To find where the volume per atom of Ni7IrSi6Ge2 (Pm) comes to 13.218 Å³, within 0.020 Å³, we vary the biaxial strain in the (001) plane and calculate each setting with PBE in the unnamed plane-wave code. Each candidate setting must come from this list: 0, +1, +2 and +3 %.

A first calculation at 0 % yields 12.917 Å³. So far the result is too low, and physics points the way: stretching a crystal usually gives it more volume. The search therefore tries +1 % and obtains 13.049 Å³. Fitting a straight line to the last two runs, we expect the target at about +2.3 %. The run at +2 %, the nearest setting, returns 13.176 Å³. That step helped but fell short, and the next run goes further, to +3 %, yielding 13.293 Å³. Neither +2 % nor +3 % hits the target within the tolerance, although these neighbouring settings bracket 13.218 Å³. The closest result belongs to +2 %, at 13.176 Å³. Drawing a straight line between the two gives an estimate of about +2.4 % for where the target lies.